The question here is what biaxial strain in the (0001) plane brings the minimum optical phonon frequency of Ag (hcp) to 69 cm⁻¹, to within 1 cm⁻¹. Calculations with LDA in VASP 6.6.1 answer it. For this check, the available settings are -3, -2, -1 and 0 %, so the answer has to come from one of those.

Starting point 0 %, result 75 cm⁻¹.

The value from the first run is too high, and that run used the end setting of the range. So the only settings worth trying are on the opposite side. With −2 % the result is 69 cm⁻¹. That meets the target of 69 cm⁻¹ within the tolerance. The search is finished.